Calculations with PET-OMAD-S, run in UPET, were used to find the biaxial strain in the (0001) plane that brings the mean nearest-neighbour distance of Ba2Hf2P3Cl3 (P-6m2) to 2.686 Å, allowing a deviation of 0.002 Å. Calculations for this entry are available only at -4.5, -3, -1.5 and 0 %.

The search begins at 0 %, where the result is 2.720 Å. The value so far is too high, and since stretching a crystal usually moves its atoms apart, the next setting to try is -1.5 %, which gives 2.709 Å.

Taking a straight line through the previous two runs, the target falls at about -4.6 %, and the closest setting that can be used, -4.5 %, produces 2.685 Å. This meets the target of 2.686 Å within the tolerance, and the search is complete.